The biaxial strain in the (010) plane is sought at which the density of Sb4Te5Se (Cm) comes to 6.51 g/cm³, to within 0.01 g/cm³. Runs use SevenNet-0+D3(BJ) with SevenNet 0.13.0. The entries for this crystal cover -1, -0.5, 0, +0.5 and +1 % and no other settings.

At 0 %, the starting point, the result is 6.55 g/cm³. The current result is too high, and stretching a crystal usually lowers its density. The search therefore moves to +0.5 %. This gives 6.53 g/cm³. Drawing a straight line through the last two runs puts the target near +1.00 %. The closest available setting is +1 %, which gives 6.51 g/cm³. The result lies within the tolerance, and the search stops here.